**Search over strain along [0001] under uniaxial stress for a chosen mean nearest-neighbour distance in B2PN (P3m1)**

Runs with PET-OMat-S in UPET are used to find the strain along [0001] under uniaxial stress at which B2PN (P3m1) has a mean nearest-neighbour distance of 1.7059 Å, to within 0.0008 Å. Calculations are available only at the following settings: 0, +1, +2 and +3 %.

The first setting tried is 0 %, and the value there is 1.6998 Å.
It is known that stretching a crystal usually moves its atoms apart. With the current value too low, the next run therefore uses +1 % and returns 1.7054 Å.
This value is acceptable, being within the tolerance, and the search concludes with two runs in all.